The task is to find the strain along [100] under uniaxial stress at which CaTi2PbO6 (P4mm) has a volume per atom of 12.548 Å³, allowing a deviation of 0.009 Å³. To do so, we perform calculations with r2SCAN+SOC in the unnamed code. The calculations can be carried out only at the following settings: -1.5, -1, -0.5 and 0 %.

Our starting point is 0 %, which gives 12.364 Å³.

With the first run at an end of the range and its result too low, the remaining candidates lie on one side. -0.5 % is run next and gives 12.413 Å³.

A linear estimate from the last two runs places the target near -1.88 %. The closest setting we can use is -1.5 %, and there the result is 12.545 Å³.

This is within the tolerance of the target, so the search ends here after three runs.

The table below lists all the runs described above, in the order in which they were carried out.

```json
[
  {"strain (%)": 0, "volume per atom (Å³)": 12.364},
  {"strain (%)": -0.5, "volume per atom (Å³)": 12.413},
  {"strain (%)": -1.5, "volume per atom (Å³)": 12.545}
]
```